Finding the pressure that gives NaI (rock salt) a chosen band gap

The question was at which pressure the band gap of NaI (rock salt) reached 4.618 eV, within 0.010 eV. We answered it with r2SCAN calculations in GPAW 26.7.0. The answer had to come from runs at 0, 0.5, 1 and 1.5 GPa. Those were the only settings allowed.

We started at 0 GPa. The result was 4.448 eV.

The first run sat at the edge of the available settings, and its value came out too low. That left one side to search. 0.5 GPa came next and gave 4.534 eV.

Fitting a straight line to the last two points gave about 0.99 GPa. At 1 GPa, the nearest available setting, the value was 4.615 eV.

This lay within the tolerance of the target, so we stopped.